Which pressure brings the minimum direct gap of PbTe (rock salt) to 0.491 eV? We accept results within 0.005 eV. Each run is done with GPAW at the LDA level. Runs can be done at 0, 0.5, 1, 1.5 and 2 GPa and nowhere else. Any answer has to come from one of these settings.

We start at 0 GPa. The result is 0.516 eV.

The opening run used one end of the settings. Its value is above what we want. Only the settings on one side can help now. With 0.5 GPa, the result is 0.492 eV. This matches 0.491 eV within the tolerance. No further runs are needed.